We search 8 crystals that contain tin for a maximum zone-centre phonon frequency without LO shift of 643 cm⁻¹, within 20 cm⁻¹, calculating one candidate at a time with PBEsol in the unnamed code. Below we list the mean atomic mass of the candidates, known beforehand.

```json
[
  {"candidate": "ZnSnP2", "structure": "I-42d", "mean atomic mass (u)": 62},
  {"candidate": "Si3Ge2SnN8", "structure": "Cc", "mean atomic mass (u)": 33},
  {"candidate": "ZnSnAs2", "structure": "I-42d", "mean atomic mass (u)": 83},
  {"candidate": "RhSn2", "structure": "fluorite", "mean atomic mass (u)": 113},
  {"candidate": "InSn3", "structure": "I-42d", "mean atomic mass (u)": 118},
  {"candidate": "ZnSnN2", "structure": "I-42d", "mean atomic mass (u)": 53},
  {"candidate": "ZnSnSb2", "structure": "I-42d", "mean atomic mass (u)": 107},
  {"candidate": "Sn3Sb", "structure": "I-42d", "mean atomic mass (u)": 119}
]
```

Earlier results on crystals that contain tin point to a trend: where the mean atomic mass is higher, the maximum zone-centre phonon frequency without LO shift is mostly lower. This trend guides the choice. We begin the search with RhSn2 and obtain 163 cm⁻¹. Since the value lies below the target, we move to a lower mean atomic mass and take ZnSnP2, at 62 u. It yields 350 cm⁻¹. The value is too low. Next comes Si3Ge2SnN8, whose mean atomic mass of 33 u is lower, and it gives 1004 cm⁻¹. The last two results, on a straight line, place the target at a mean atomic mass near 49 u. ZnSnN2 lies closest with 53 u and gives 640 cm⁻¹. That value matches the target, 643 cm⁻¹, and the search ends after four runs.